At which pressure does the change in volume per atom of PtSn2Se2S4 (P3m1) reach -8.2 % within 0.3 %? Determined by calculations with PBE+D3(BJ) in GPAW. The available settings are limited to 1, 2, 3 and 4 GPa.

At 1 GPa the value is -2.9 %. 2 GPa is tried next, as the first run, made at the outermost setting, came out too high and left settings on one side only. Result: -5.1 %. A straight line through the last two results points to about 3.4 GPa. The nearest setting, 3 GPa, gives -6.9 %. A straight line through the last two runs reaches the target at about 3.7 GPa. The nearest available setting, 4 GPa, gives -8.4 %. The search is complete after four runs, as this result lies within tolerance.